Among 14 aluminium-doped crystals that contain selenium, we look for one with a substitution energy of 2.98 eV, within 0.10 eV. Each candidate is calculated in turn, using PET-OMat-S+D3(BJ) in UPET.

We already have the distance to the site's neighbours for each candidate from previous calculations:

| candidate | crystal structure | defect | mean distance to neighbours (Å) |
|---|---|---|---|
| Mo4Se7S | P3m1 | Al-doped, cell of 36 atoms | 2.54 |
| MoSe2 | P6_3/mmc | Al-doped, +3% biaxial strain in the (0001) plane, cell of 24 atoms | 2.56 |
| Sn2SeS3 | P3m1 | Al-doped, cell of 24 atoms | 2.48 |
| Ga3InSe2S2 | P3m1 | Al-doped, cell of 32 atoms | 2.35 |
| WSe2 | P6_3/mmc | Al-doped, cell of 24 atoms | 2.54 |
| InSe | R3m | Al-doped, cell of 28 atoms | 2.84 |
| PtSnSe2S2 | P3m1 | Al-doped, cell of 24 atoms | 2.52 |
| WMoSe4 | P-6m2 | Al-doped, cell of 24 atoms | 2.55 |
| GaInSe2 | P3m1 | Al-doped, cell of 32 atoms | 2.52 |
| ZrSn2Se5S | P3m1 | Al-doped, cell of 36 atoms | 2.59 |
| CdSe | zinc blende | Al-doped, cell of 32 atoms | 2.43 |
| Mg3Te2Se | Imm2 | Al-doped, cell of 30 atoms | 2.59 |
| Cd2HgSeS2 | P3m1 | Al-doped, cell of 24 atoms | 2.38 |
| PtSn2Se6 | P-3m1 | Al-doped, cell of 36 atoms | 2.60 |

For aluminium-doped crystals that contain selenium, previous results suggest that the substitution energy is mostly higher where the distance to the site's neighbours is larger. The choice is guided by this.

Our first choice is Al-doped Sn2SeS3. Its substitution energy is -0.67 eV.

The result lies below the target. We therefore move to Al-doped InSe, with a larger distance to the site's neighbours of 2.84 Å, and obtain 3.03 eV.

Since the result lies within the tolerance, this is the crystal sought and no further candidates need checking.